Finding the biaxial strain in the (0001) plane that gives CuSe (P6_3/mmc) a target density

At which biaxial strain in the (0001) plane does the density of CuSe (P6_3/mmc) come to 5.989 g/cm³, within 0.020 g/cm³? To answer this, PET-OMAD-S calculations are run in UPET 0.3.1 at several settings. Calculations are possible at -2.4, -1.2, 0, +1.2 and +2.4 %. Settings in between these values are not covered.

Starting at 0 %, the calculation returns 6.109 g/cm³.

The next setting follows from the fact that stretching a crystal usually lowers its density. Since the value so far is too high, the run is made at +1.2 %, and the result is 5.998 g/cm³. This value matches 5.989 g/cm³ within the tolerance, which ends the search.